Selecting a crystal from crystals of space group Cm by its effective electron mass

Goal: one of 9 crystals of space group Cm with an effective electron mass of 0.41 mₑ, within 0.02 mₑ. Candidates are calculated singly with PBE in SIESTA 5.4.2. The geometries come from a prior relaxation carried out with PBEsol.

The minimum direct gap of each candidate is known from earlier calculations and is listed below.

| candidate | minimum direct gap (eV) |
|---|---|
| Y2HfSiO7 | 4.92 |
| Si5PbC6 | 1.05 |
| Ga6SbAsP4 | 0.88 |
| Y2HfGeO7 | 4.44 |
| ScGa2InO6 | 2.35 |
| Si5GeC6 | 1.63 |
| YScGaN3 | 0.83 |
| Si5SnC6 | 1.24 |
| In7AsP6 | 0.65 |

Among crystals of space group Cm, a larger minimum direct gap has mostly gone with a larger effective electron mass in earlier results, and this guides my choice. My first run is for Y2HfGeO7, and the result is 0.50 mₑ. That is too high, so I take a crystal with a smaller minimum direct gap next: Si5GeC6, whose minimum direct gap is 1.63 eV. It gives 0.30 mₑ. Since this falls short, the next candidate should have a larger minimum direct gap. I choose ScGa2InO6, at 2.35 eV, and get 0.30 mₑ. No untried candidate has a minimum direct gap in the window from 2.35 eV to 4.44 eV, which is where the results and the search rule point. I therefore end the search after three runs. The nearest value came from Y2HfGeO7: 0.50 mₑ.